The question was which of 13 crystals that contain selenium has a band gap of 3.617 eV, within 0.100 eV. We calculated the band gap for one candidate at a time with HSE06 in the unnamed code. We used the known mean atomic mass of the candidates, listed here.

| candidate | structure | mean atomic mass (u) |
|---|---|---|
| AgAsSeS | R3m | 73.5 |
| LiInSeS | I2_12_12_1 | 58.2 |
| Ca6SeS5 | P-62m | 40.0 |
| SrAlGaSe4 | P4/nbm | 71.5 |
| In4GeSb2Se | I-42m | 106.8 |
| Sn2Se3S | Fmm2 | 84.4 |
| Mg6SeS5 | P-62m | 32.1 |
| ScCuSe2 | I-42d | 66.6 |
| Zn2BeTeSe2 | P3m1 | 70.9 |
| GaCuSeS | Cc | 61.1 |
| AlWSe2S2 | Cmmm | 72.1 |
| LiGa3As2Se2 | P-4m2 | 65.5 |
| Al3CuP2Se2 | P-4m2 | 45.5 |

Earlier results for crystals that contain selenium showed that those with a higher mean atomic mass mostly have a smaller band gap. This guided the choice of candidates. For In4GeSb2Se, the first candidate, the result was 0.225 eV. Since the result was too low, we chose LiInSeS, with a lower mean atomic mass (58.2 u). Its result was 2.927 eV. A straight line through the last two results put the target at a mean atomic mass of about 45.8 u. The nearest remaining candidate was Al3CuP2Se2 (45.5 u), which gave 1.927 eV. Al3CuP2Se2 did not follow the rule of thumb: its result lay further from the target. The mean atomic mass was not all that mattered, so we kept going. Since the result was too low, we chose Mg6SeS5, with a lower mean atomic mass (32.1 u). Its result was 4.231 eV. From a linear estimate through the last two results, the target lay near a mean atomic mass of 35.7 u. Of the candidates left, Ca6SeS5 came closest with 40.0 u. It gave 3.572 eV. This crystal met 3.617 eV, which ended the search after five runs.